Target: a density of 5.259 g/cm³ ± 0.008 g/cm³ for Ga4C (R-3m). Setting varied: biaxial strain in the (0001) plane. Method: r2SCAN in VASP. Runs are available only at -1, -0.5, 0, +0.5 and +1 %.

Run 1 at −1 %: 5.280 g/cm³. The result so far is too high. Since stretching a crystal usually lowers its density, the next run uses 0 %, which gives 5.200 g/cm³.

Since the runs at −1 % and 0 % bracket the target, −0.5 % is tried next and gives 5.240 g/cm³. The available settings do not reach 5.259 g/cm³ within the tolerance. It lies between the results for −1 % and −0.5 %, which are neighbours. −0.5 % is nearest, with 5.240 g/cm³. By linear interpolation, the target corresponds to about −0.74 %.